Calculations at the LDA level in VASP are used here to find at which pressure the lattice parameter a of Co4Si3Ge (R3) equals 6.179 Å, within 0.006 Å. For now, the runs are limited to the settings 0, 4, 8 and 16 GPa.

At 0 GPa, the first result is 6.216 Å.

The value so far is too high. Because pressure usually shortens the lattice parameters, the next run uses 4 GPa, which gives 6.183 Å. That is close enough to 6.179 Å, and the search stops after two runs.